### Finding the share of Cl replaced by Br that gives Rb2TeCl6 (Fm-3m) a target lattice parameter a

Goal of this workflow: a lattice parameter a of 9.98 Å (within 0.03 Å) for Rb2TeCl6 (Fm-3m), reached by adjusting the share of Cl replaced by Br. Each run is an LDA calculation in the unnamed code. Only the following settings are available for runs: 0, 16.7, 50, 83.3 and 100 %.

Our first setting is 100 %, which gives 10.42 Å. With the first run at the end of the range already too high, every remaining candidate lies on one side. The workflow picks 50 % and obtains 10.17 Å. Going by a straight line through the two latest results, the target should be at roughly 12 %. So we take 16.7 %, the nearest available, and obtain 9.99 Å. This is within the tolerance of the target, so the search stops here.